This section searches 8 crystals that contain scandium for a band gap of 1.316 eV within 0.100 eV, calculating one candidate at a time with SCAN+rVV10 in VASP.

The following table lists the candidates together with their mean nearest-neighbour distance, taken from earlier calculations.

| candidate | mean nearest-neighbour distance (Å) |
|---|---|
| Sc3InN4 (P-43m) | 2.111 |
| ScVO4 (I4_1/amd) | 1.773 |
| LiScO2 (I4_1/amd) | 2.098 |
| ScBO3 (R-3c) | 1.526 |
| ScN (zinc blende) | 2.110 |
| ScSiSe3 (P-31m) | 2.368 |
| ScInN2 (P-4m2) | 2.116 |
| ScSiTe3 (P-31m) | 2.558 |

In earlier results for crystals that contain scandium, the mean nearest-neighbour distance and the band gap mostly move in opposite directions, a larger mean nearest-neighbour distance corresponding to a smaller band gap. This trend directs the search.

For ScBO3, the first candidate, the calculation gives 4.873 eV. Too high a result calls for a larger mean nearest-neighbour distance. The candidate ScSiSe3, at 2.368 Å, gives 1.417 eV. Being above the target, the result points to a crystal with a larger mean nearest-neighbour distance. For ScSiTe3, with 2.558 Å, the calculation gives 0.807 eV. No match was found. The mean nearest-neighbour distance of the wanted crystal should fall between 2.368 Å and 2.558 Å, judging by the results so far and the guiding rule, and no candidate left untried lies in that interval. Among the crystals computed in three runs, ScSiSe3 came closest, with 1.417 eV.